Which of 13 crystals that contain selenium has a band gap of 0.39 eV, within 0.08 eV? The candidates are calculated one by one with LDA in GPAW. Prior to these calculations, all structures were relaxed with PBEsol. Prior to the search, the mean atomic mass of each candidate is known. These values are given below.

```
candidate           mean atomic mass (u)
Mg3Te2Se (I-4m2)                   67.85
Hg5Te4Se (I-4)                    159.23
Pb2SeS (P-3m1)                    131.36
Pd3PtSe8 (R-3)                     95.51
Zn2TeSe (P3m1)                     84.33
BaCuSeF (P4/nmm)                   74.71
Sc2ZrAs2Se2 (Pmmm)                 69.85
InSe (I4/mcm)                      96.90
Al2Se3 (R3)                        58.18
BeSeO4 (I-4)                       25.33
YAuSeO (R3m)                       95.21
NbCu3Se3S (R3m)                    69.06
MgSc2Se4 (spinel)                  61.44
```

In earlier results for crystals that contain selenium, the mean atomic mass and the band gap mostly move in opposite directions: a higher mean atomic mass goes with a smaller band gap. This is used to select candidates.

The search begins with InSe, which gives 0.00 eV. This is too low, so a crystal with a lower mean atomic mass is taken next: Zn2TeSe, whose mean atomic mass is 84.33 u. It gives 0.40 eV. This crystal is therefore the one sought, and the search ends.